The question is at which biaxial strain in the (001) plane the mean nearest-neighbour distance of SiGe9 (I-4m2) reaches 2.463 Å, within 0.003 Å. I answered it with Tersoff calculations in LAMMPS 22 Jul 2025. The settings available to me are -2.4, -1.2, 0, +1.2 and +2.4 %, and nothing in between.

At 0 %, the first result is 2.436 Å. Right now the value is too low. Since stretching a crystal usually moves its atoms apart, I moved to +1.2 %. The value there is 2.449 Å. Drawing a straight line through the last two points puts the target near +2.5 %. The nearest setting I can use is +2.4 %. It gives 2.462 Å. This one is within the tolerance. The search is finished.